# Finding a crystal with a given electron affinity among films that contain aluminium

The question was which of 12 films that contain aluminium has an electron affinity of 2.558 eV, within 0.080 eV. The electron affinity was calculated with AM05 in SIESTA 5.4.2, for one candidate at a time. All structures used here had first been relaxed with PBE.

Earlier calculations have already provided the band gap of every candidate. These values are listed here:

| candidate | crystal structure | film | band gap (eV) |
|---|---|---|---|
| Al2In3P5(11-20) | R3m | 6.1 Å | 0.68 |
| Al4SbAs2P(11-20) | R3m | 8.2 Å | 0.94 |
| NaAlO2(010) | Pna2_1 | 3.5 Å | 2.74 |
| AlInAs2(11-20) | R3m | 8.4 Å | 1.30 |
| AlGaSbAs(11-20) | R3m | 6.4 Å | 0.18 |
| Al2O3(0001) | R-3c | 6.6 Å | 5.01 |
| Al2GaInN4(11-20) | P3m1 | 6.5 Å | 1.44 |
| AlGa4As5(010) | Cm | 6.1 Å | 0.37 |
| Sc2AlIn2N5(010) | Imm2 | 9.1 Å | 1.28 |
| Al3AsP2(11-20) | P3m1 | 9.9 Å | 0.86 |
| GaAl3N4(010) | Cm | 7.9 Å | 2.46 |
| Al4GeO8(001) | C2/m | 7.6 Å | 1.54 |

Earlier results for films that contain aluminium show that those with a larger band gap mostly have a smaller electron affinity, and this was used to guide the choice of candidates.

A value of 3.968 eV was obtained for Al2GaInN4(11-20), the first candidate.

Too high a result was obtained, and the next candidate, NaAlO2(010), was picked for its larger band gap of 2.74 eV. Its result is 2.502 eV.

The target of 2.558 eV is met within the tolerance, so this crystal is the one that was sought.